**Search among crystals that contain gallium for a crystal with a given Young's modulus**

We search 10 crystals that contain gallium for a Young's modulus of 42 GPa, within 2 GPa, with one PET-OMat-S+D3(BJ) calculation in UPET per candidate. From earlier calculations, the candidates have the following mean nearest-neighbour distances.

```
candidate    structure  mean nearest-neighbour distance (Å)
GaInAs2           P3m1                               2.5131
AlGa3Te2Se2       P3m1                               2.5206
AlGa5Sb6            Cm                               2.6545
GaIn2Sb3        Cmc2_1                               2.7155
GaIn2Se3          C2/m                               2.5894
Ga5Sb2AsP2          P1                               2.4323
GaIn4Sb3As2         Cm                               2.6364
Sc4Al2GaN7         R3m                               2.1430
Ga2TeSe          P-3m1                               2.5156
AlGa4As5           I-4                               2.4571
```

For crystals that contain gallium, earlier results indicate that the Young's modulus is mostly lower where the mean nearest-neighbour distance is larger. This guides the choice.

First, GaIn2Se3 is calculated, giving 39 GPa.

Being too low, the result calls for a smaller mean nearest-neighbour distance. AlGa3Te2Se2, with 2.5206 Å, gives 43 GPa.

The search therefore ends here, with this crystal as the one sought.